At which thickness of a film with (100) faces does the density of states near the Fermi level of ZrSi (Pnma) reach 0.52 states/eV per atom, within 0.01 states/eV per atom? Calculations with PBEsol in SIESTA can answer this. Runs were possible at a fixed set of settings only. These were 3.5, 6.9, 10.4 and 13.9 Å.

We start at 6.9 Å. The result is 0.54 states/eV per atom.

The result is above the target. We need a second point to learn the direction. At 13.9 Å, we get 0.50 states/eV per atom.

Since 6.9 Å and 13.9 Å fall on either side of the target, 10.4 Å comes next. It yields 0.52 states/eV per atom.

The target is reached, and the search ends after three runs.

The table below lists every run described above, in the order they were made.

| thickness (Å) | DOS within 0.2 eV of the Fermi level (states/eV per atom) |
|---|---|
| 6.9 | 0.54 |
| 13.9 | 0.50 |
| 10.4 | 0.52 |